We want the band gap of AlAs (wurtzite) to be 2.96 eV, within 0.05 eV. The question is which thickness of a film with (10-10) faces gives this. Calculations with r2SCAN in the unnamed plane-wave code answer it. The allowed settings are 3.5, 6.9, 10.4 and 13.9 Å. We cannot run a calculation at any other setting.

First, a run at 10.4 Å. This gives 1.92 eV. The value falls short of the target. A second point is needed to see the trend. At 6.9 Å we get 1.95 eV. The value moved toward the target but did not reach it. So we continue to 3.5 Å. It gives 2.94 eV. The run at 3.5 Å gives 2.94 eV, within the tolerance. The answer is 3.5 Å, found after three runs.